We are looking for a crystal with a mean nearest-neighbour distance of 2.6313 Å, give or take 0.0400 Å, among 14 crystals of space group Pmm2. Each candidate is calculated in turn with LDA, using GPAW 26.7.0.

Each candidate's mean atomic mass is already on hand and is given in the table below.

```
candidate  mean atomic mass (u)
GaNiPd2                    85.3
Al4SbP3                    40.3
GaIn3Sb3P                 101.3
AlInSbP                    73.6
Cu3Ag3Pb2                 116.1
TaNbN2                     75.5
Mg2TiSnO6                  31.1
SnPbSe2                   121.0
Al4As3P                    45.5
TiVGe2                     61.0
Ni3Cu3Sn2                  75.5
In3Sb                     116.6
SiGe                       50.4
AlB3P2N2                   18.7
```

The choice is steered by earlier results for crystals of space group Pmm2, in which mean atomic mass and mean nearest-neighbour distance mostly rise together, a higher mean atomic mass going with a larger mean nearest-neighbour distance.

We begin with Al4As3P. Its mean nearest-neighbour distance is calculated as 2.4000 Å. Since that is too low, AlInSbP is run next for its higher mean atomic mass (73.6 u). It gives 2.4971 Å. The last two results, joined by a straight line, point to a mean atomic mass of about 112.4 u. Running Cu3Ag3Pb2 (116.1 u), the nearest remaining, gives 2.6633 Å. This crystal is the one sought, and the search ends.